The aim here is to find the strain along [0001] under uniaxial stress that gives Sn2PbC3 (P3m1) a mean nearest-neighbour distance of 2.1867 Å, within 0.0010 Å. All runs use PBEsol, in GPAW. The calculations cover only the settings -3, -2, -1 and 0 %.

The first setting is -3 %. It gives 2.1640 Å. So far the value is too low. It is known that stretching a crystal usually moves its atoms apart. The search therefore moves to -2 %, which gives 2.1711 Å. By a linear estimate from the last two runs, the target lies at about +0.2 %. The next run is at 0 %, the closest setting. It gives 2.1870 Å. This is within the tolerance. The search ends here.